Matching a target band gap among crystals that contain germanium

The aim is to find, among 16 crystals that contain germanium, a crystal with a band gap of 4.31 eV within 0.20 eV. Candidates are calculated one after another with PBE0@PBE in GPAW. These calculations start from structures that had already been relaxed with r2SCAN.

For every candidate, the mean atomic mass is known in advance and given below.

\begin{tabular}{lrr}
\hline
candidate & structure & mean atomic mass (u) \\
\hline
Ge2SnO6 & C222 & 40.00 \\
SiGe & P-3m1 & 50.36 \\
SiGe3O8 & P2 & 31.16 \\
Ge2Sn6Te2Se5S & Pm & 96.23 \\
ZnCdSiGeO6 & R3 & 37.45 \\
MgGeN2 & R-3m & 31.24 \\
Ge3Sn2Te3S2 & Cm & 90.22 \\
Si2GeSnO8 & Pm & 31.29 \\
GeO2 & rutile & 34.88 \\
SiGeO4 & Cm & 27.45 \\
Si2GeSnO8 & P3 & 31.29 \\
Zr3GeO8 & Pmmm & 39.52 \\
Mg4Si3GeN8 & P1 & 22.89 \\
Ge2Bi2Te3S2 & Cm & 112.24 \\
MgGeO2 & Pnma & 32.23 \\
Ge6TeSe5 & Cm & 79.85 \\
\hline
\end{tabular}

Earlier results indicate that, for crystals that contain germanium, the band gap is mostly smaller where the mean atomic mass is higher. The choice of candidates follows this pattern.

The first candidate is SiGeO4, and its band gap comes out as 7.22 eV. Since the value is too high, we turn to Ge6TeSe5, with a higher mean atomic mass of 79.85 u. The result is 1.25 eV. Next comes SiGe, whose mean atomic mass of 50.36 u is closest to the linear estimate of 52.99 u. Its result is 1.32 eV. The value falls short of the target, so the next choice is MgGeN2, whose mean atomic mass is lower at 31.24 u. Its result is 4.38 eV. With 4.38 eV, MgGeN2 meets the target, after four runs in all.